Screening films that contain aluminium for a wanted band gap

We have 10 films that contain aluminium and want the one whose band gap is 1.12 eV, within 0.06 eV. Each candidate gets its own r2SCAN calculation in the unnamed code, one after another.

Each candidate's mean nearest-neighbour distance is already known from earlier calculations, and the table below lists them:

| candidate | crystal structure | film | mean nearest-neighbour distance (Å) |
|---|---|---|---|
| Al3As2P(11-20) | P3m1 | 6.0 Å | 2.39 |
| AlAg8(001) | I4/mmm | 4.1 Å | 2.77 |
| AlIn4Sb5(010) | Cm | 6.9 Å | 2.77 |
| Al3GaIn2N6(10-10) | – | 9 Å, In at the surface | 1.93 |
| AlGa2In3P6(100) | C2 | 12.0 Å | 2.40 |
| TiTaAl4(010) | Amm2 | 3.9 Å | 2.74 |
| Al3GaO6(11-20) | R-3 | 7.3 Å | 1.77 |
| AlRh(110) | CsCl type | 4.2 Å | 2.53 |
| Al2CoNi(001) | P2_1 | 13.7 Å | 2.37 |
| Al2GaAsP2(010) | Imm2 | 5.9 Å | 2.36 |

We lean on earlier results for films that contain aluminium here, which show that those with a larger mean nearest-neighbour distance mostly have a smaller band gap.

First up is TiTaAl4(010), which gives 0.00 eV.

We're below the target, so we pick AlGa2In3P6(100), whose mean nearest-neighbour distance of 2.40 Å is smaller. That gives 1.58 eV.

Following a straight line through the last two results lands at a mean nearest-neighbour distance near 2.50 Å. AlRh(110), at 2.53 Å, is the nearest remaining match, and it gives 0.00 eV.

We were aiming for 1.12 eV, and combining everything computed so far with the rule we searched by, the wanted crystal should have a mean nearest-neighbour distance between 2.40 Å and 2.53 Å. The trouble is that no untried candidate lies in that range. Across three runs, the closest value was 1.58 eV, for AlGa2In3P6(100).